The question addressed here is what pressure gives HfRhGe (P-62m) a density of 12.18 g/cm³, within 0.02 g/cm³. It is answered by a sequence of r2SCAN calculations in VASP. Calculations are available only at the following settings: 0, 2, 4, 6 and 8 GPa.

The search begins at 0 GPa, where the result is 12.06 g/cm³.
So far the result is too low. It is known that pressure raises the density. The search therefore moves to 2 GPa, which yields 12.18 g/cm³.
The result is within the tolerance, so no further run is needed. In total, two runs were made.